We determine the isotropic strain at which Au (fcc) has a pressure of 2.7 GPa. The tolerance is 0.8 GPa. Calculations use r2SCAN as implemented in the unnamed plane-wave code. Calculations are available only at -3, -2.5, -2, -1.5, -1 and -0.5 %.

We start at -3 %. This gives 18.4 GPa. The result to date is too high. The next step follows from the fact that compressing the lattice raises the pressure. Setting -2.5 % gives 14.6 GPa. Fitting a straight line to the last two points gives roughly -0.93 %. The nearest setting we can use is -1 %. It returns 5.1 GPa. We draw a straight line through the last two results. It reaches the target at about -0.62 %. At -0.5 %, the nearest option, we obtain 2.4 GPa. The search is complete after four runs, as this result lies within the tolerance.